Let me now determine at which biaxial strain in the (001) plane the volume per atom of TiAl4Cu (Amm2) equals 15.13 Å³ to within 0.01 Å³. I calculate it with PBE, running GPAW. For this question I work with the settings -0.5, 0, +0.5 and +1 % only, because those are the ones at which a run can be done.

The first run, at 0 %, gives 15.21 Å³.

So far the result is too high, and I know that stretching a crystal usually gives it more volume. That points me to -0.5 %. It gives 15.13 Å³.

The result lies within the tolerance of the target, so I am done after two runs.